For HfTi3O8 (Cmmm), the question is which biaxial strain in the (001) plane gives an in-plane stress of 3.0 GPa within 0.3 GPa. Each run is a SevenNet-l3i5 calculation in SevenNet. Calculations are available only at -1, -0.5, +0.5 and +1 %.

The first run, at -1 %, gives -3.3 GPa. The value so far is too low. Since more stretching needs more tensile stress, the next run uses -0.5 %, which gives -1.6 GPa. A linear estimate through the last two points gives about +0.85 %, so the next run is at +1 %. It yields 3.1 GPa. With 3.1 GPa at +1 %, the result is within tolerance, and the search ends after three runs.

The table that follows lists each run described above, in order.

```
strain (%)  in-plane stress (GPa)
-1                           -3.3
-0.5                         -1.6
1                             3.1
```